**Screening of films with (11-20) faces by ionisation energy**

This section looks for an ionisation energy of 5.08 eV, to within 0.09 eV, among 11 films with (11-20) faces. The ionisation energy of each candidate is computed separately with PBEsol in VASP 6.6.1. The following table gives each candidate with its band gap, taken from earlier calculations.

| candidate | crystal structure | film | band gap (eV) |
|---|---|---|---|
| MgCd3Te4(11-20) | R3m | 4.6 Å | 2.18 |
| AlInCu2O4(11-20) | R-3m | 4.6 Å | 0.38 |
| BaCaF4(11-20) | R-3m | 10.3 Å | 5.53 |
| Cd2AsCl(11-20) | P3m1 | 8.9 Å | 0.70 |
| InAs(11-20) | wurtzite | 4.3 Å | 1.73 |
| HfZnO3(11-20) | R3c | 5.3 Å | 2.72 |
| Al2AsP(11-20) | R3m | 17.7 Å | 0.90 |
| AlBP2(11-20) | P3m1 | 3.5 Å | 1.13 |
| Sc2AlInN4(11-20) | R-3m | 7.9 Å | 0.74 |
| LaAgO2(11-20) | R-3m | 5.7 Å | 2.19 |
| GaCuTeS(11-20) | R3m | 7.9 Å | 0.71 |

Among films with (11-20) faces, a larger band gap has mostly gone with a higher ionisation energy in earlier results, and the search uses this as a guide. The search begins with Al2AsP(11-20). Its ionisation energy is 5.47 eV. This lies above the target. With its smaller band gap of 0.38 eV, AlInCu2O4(11-20) is calculated next and gives 4.62 eV. A linear estimate from the last two results places the target near a band gap of 0.66 eV. The closest remaining candidate is Cd2AsCl(11-20), at 0.70 eV, with 5.19 eV. After three runs, the search was closed without finding the sought crystal. The results indicate that a match requires band gap from 0.38 eV to 0.70 eV. None of the candidates not yet computed lies within these bounds. The best result was 5.19 eV, obtained for Cd2AsCl(11-20).